## Which thickness of a film with (001) faces puts the density of states near the Fermi level of MoSi2 (I4/mmm) where I want it

Target for MoSi2 (I4/mmm): a density of states near the Fermi level of 0.251 states/eV per atom, within 0.030 states/eV per atom. I change the thickness of a film with (001) faces and calculate each setting with PBE in GPAW 26.7.0. I used structures relaxed beforehand with PBEsol. Runs are possible at 3.9, 7.8, 11.7 and 15.6 Å and at no other setting.

I started at 3.9 Å and got 1.133 states/eV per atom. My starting point was already at the end of the range, and the result there was too high. That leaves only one direction to go, so the next run was 11.7 Å, which gave 0.339 states/eV per atom. The last step went the right way but not far enough, so I went further, to 15.6 Å. It gives 0.255 states/eV per atom. This is within tolerance, so the search ends after three runs.